Which of 15 crystals of space group P3m1 that contain sulfur has a transverse speed of sound of 2.715 km/s, within 0.050 km/s? To answer this, the transverse speed of sound is calculated with MACE-MPA-0 in MACE for one candidate after another. The following table gives the mean atomic mass of every candidate. These values are known beforehand.

```
candidate   mean atomic mass (u)
Zn6TeSe2S3                  64.5
BeHg2SeS2                   92.2
ZnSiCS                      34.4
Mg4TeSe2S                   51.9
GaAuS2                      82.7
Zn5BeTeS5                   52.0
Zn2Hg2SeS3                  88.4
NaLiS2                      23.5
MgHg3S3O                    92.3
Hg6TeSe2S3                 132.1
Cu4Te2SeS                   77.6
MgZn2HgS4                   60.5
ZnCd2S3                     64.4
Zn3HgTe2S2                  89.5
LiInS2                      46.5
```

Since earlier results for crystals of space group P3m1 that contain sulfur mostly pair a higher mean atomic mass with a lower transverse speed of sound, the mean atomic mass of each candidate serves as a guide to its transverse speed of sound.

1. A first calculation for Hg6TeSe2S3 gives a transverse speed of sound of 1.360 km/s.
2. The result is below the target. We therefore move to a crystal with a lower mean atomic mass, namely Zn6TeSe2S3 (64.5 u), which gives 2.316 km/s.
3. A linear estimate from the last two results places the target near a mean atomic mass of 36.3 u. The closest remaining candidate is ZnSiCS (34.4 u), which gives 3.529 km/s.
4. From the last two results, a straight line reaches the target at a mean atomic mass of roughly 54.6 u. The remaining candidate closest to this is Zn5BeTeS5, at 52.0 u, and it gives 2.725 km/s.

With this result, the search for a crystal near 2.715 km/s is complete.